We look for a crystal with a minimum direct gap of 0.92 eV, within 0.08 eV. There are 9 crystals of three elements to choose from. Each candidate is calculated on its own, with r2SCAN in the unnamed code. We did not relax the structures with the same method. The relaxation was done before, with PBEsol. For every candidate, the mean atomic mass is known in advance. Here it is.

| candidate | structure | mean atomic mass (u) |
|---|---|---|
| TaSbO4 | Cmmm | 61.1 |
| AlCuO2 | R-3m | 30.6 |
| Mg5Zn3S8 | R3m | 35.9 |
| CuAgCl2 | R-3m | 60.6 |
| Hf2TiO6 | Immm | 55.6 |
| SiGe3O8 | C2 | 31.2 |
| CsAg3S2 | C2/m | 86.8 |
| Ge3Sn3N8 | Pm | 49.0 |
| VGaC2 | Cm | 36.2 |

Among crystals of three elements, the minimum direct gap is mostly smaller where the mean atomic mass is higher. This is known from earlier results. We choose candidates with it in mind. Candidate 1 is VGaC2. We get a minimum direct gap of 0.76 eV. The result is too low. Next comes a crystal with a lower mean atomic mass. We take SiGe3O8 (31.2 u) and get 4.45 eV. A linear estimate from the last two results gives a mean atomic mass of about 36.0 u. Among the crystals left, Mg5Zn3S8 is nearest, at 35.9 u. It gives 1.77 eV. The target was 0.92 eV. Based on the results and the rule behind the search, the mean atomic mass of the wanted crystal should lie between 35.9 u and 36.2 u. No candidate left to try has a mean atomic mass there. The nearest value came from VGaC2: 0.76 eV.